We ask which of 11 crystals of space group Cm that contain tellurium has a band gap of 0.98 eV, within 0.05 eV. We compute the band gap for one candidate at a time with PBE in GPAW.

Earlier calculations give the formation energy of each candidate, as listed below.

| candidate | formation energy (eV/atom) |
|---|---|
| Ge6Sn3Te3Se2S4 | -0.22 |
| Mg3CdTe4 | -0.77 |
| Mg4ZnHg3Te6Se2 | -0.61 |
| ZnCd3Te2SeS | -0.53 |
| Ge3SnTe3Se | -0.16 |
| Mg2Zn3Te4S | -0.70 |
| Ge5Te4S | -0.11 |
| Mg2Cd3Te4S | -0.68 |
| Zn2Cd3TeSe4 | -0.61 |
| Zn2HgPbTe4 | -0.30 |
| GaCd2CuTe4 | -0.34 |

Earlier results for crystals of space group Cm that contain tellurium show that a higher formation energy mostly goes with a smaller band gap. This trend guides the choice of candidates.

We compute Ge5Te4S first and obtain 0.58 eV.

The result is too low. We therefore pick a crystal with a lower formation energy: Zn2HgPbTe4, at -0.30 eV/atom. It gives 0.95 eV.

The target, 0.98 eV, is thus met by this crystal. In total the search took two runs.